Runs with PBEsol in Quantum ESPRESSO search for the biaxial strain in the (001) plane that brings the longitudinal speed of sound of BaSe (rock salt) to 3.84 km/s, within 0.01 km/s. Runs are possible only at -1.5, -0.75, 0, +0.75 and +1.5 %.

The first run, at +1.5 %, gives 3.62 km/s. Already at an end of the range, the first run gave a value that is too low. That leaves settings on one side only. Next is +0.75 %, which gives 3.68 km/s.

By a linear estimate, the target lies near -1.25 %. The next run uses the nearest setting, -1.5 %, and returns 3.84 km/s. This lies within the tolerance. Done in three runs.